Using PBEsol in VASP, we searched for the biaxial strain in the (001) plane giving an effective hole mass of 1.837 mₑ for In2SiGeO7 (Cm), to within 0.010 mₑ. The available runs covered -3, -2, -1 and 0 % and no other settings.

At 0 %, the first result was 1.964 mₑ. With the first run at one end of the range and its value too high, the remaining settings all lay on one side. We ran -1 % next and obtained 1.832 mₑ. This was within the tolerance, and the search ended after two runs.